At which share of Zn replaced by Mg does the lattice parameter c of ZnCdTe2 (P3m1) come to 7.39 Å, within 0.01 Å? We settle this by calculations with PBEsol in the unnamed plane-wave code. Calculations are available only at the following settings: 0, 33.3, 66.7 and 100 %.

The first run, at 33.3 %, gives 7.35 Å.

Since the result is too low and one point says nothing about the trend, we add a run at 66.7 %. It gives 7.39 Å. With that, the target is met within the tolerance, and the search ends.